Screening crystals that contain beryllium for a target minimum direct gap

This memo tracks a search over 9 crystals that contain beryllium. Target minimum direct gap: 9.9 eV, within 0.3 eV. Runs use PBE0@PBE in GPAW, one crystal at a time. Before these calculations, the structures were relaxed with PBEsol. The table lists the known mean atomic mass of each candidate.

| candidate | mean atomic mass (u) |
|---|---|
| BeO (P4_2/mnm) | 12.5 |
| LiBeAs (P4/nmm) | 30.3 |
| BeCdTeSe (P3m1) | 82.0 |
| BeF2 (P6_222) | 15.7 |
| Li2BeSiO4 (C222_1) | 14.4 |
| K4BeP2 (R-3m) | 32.5 |
| Zn3BeTe4 (P3m1) | 89.4 |
| Be2Cd4Te5Se (Pmm2) | 98.7 |
| Be3HgSeS3 (P3m1) | 50.3 |

In earlier results for crystals that contain beryllium, mean atomic mass and minimum direct gap mostly move in opposite directions. A higher mean atomic mass points to a smaller minimum direct gap. The next candidate is picked on that basis.

We start with BeCdTeSe. Result: 2.8 eV. Too low, so we look for a lower mean atomic mass. Li2BeSiO4 has 14.4 u. It gives 8.4 eV. Too low. Next is a crystal with a lower mean atomic mass: BeO, at 12.5 u. It gives 9.8 eV. This is the crystal in question, and the search is done.